Among 16 crystals of space group I4_1/amd, which one reaches a formation energy of −2.09 eV/atom, within 0.10 eV/atom? Calculations with PBEsol in GPAW go through them one at a time. From previous calculations, the volume per atom of every candidate is known. The table lists them.

| candidate | volume per atom (Å³) |
|---|---|
| CaTi2S4 | 18.855 |
| Ta2CN | 10.761 |
| TaBiO4 | 15.626 |
| SrSi2 | 22.177 |
| BaGe2 | 27.326 |
| HfSiO4 | 10.857 |
| AgAu2Sn2 | 21.803 |
| Ge2Sn | 26.662 |
| TiNb | 16.894 |
| CaSi2 | 20.125 |
| Li2AgSn2 | 20.520 |
| SnO2 | 13.666 |
| CaGa2 | 22.361 |
| Sn2P | 22.791 |
| YPO4 | 11.878 |
| BaSi2 | 24.771 |

Among crystals of space group I4_1/amd, a larger volume per atom has mostly gone with a higher formation energy in earlier results. That is used here to pick candidates. We start with AgAu2Sn2. Its formation energy comes out at −0.04 eV/atom. The result is above the target. Moving to a smaller volume per atom, we try YPO4 (11.878 Å³), which gives −3.10 eV/atom. A linear estimate from the last two results points to a volume per atom of about 15.154 Å³. The closest remaining candidate is TaBiO4 (15.626 Å³), which gives −2.09 eV/atom. That matches −2.09 eV/atom closely enough, so this crystal is the one.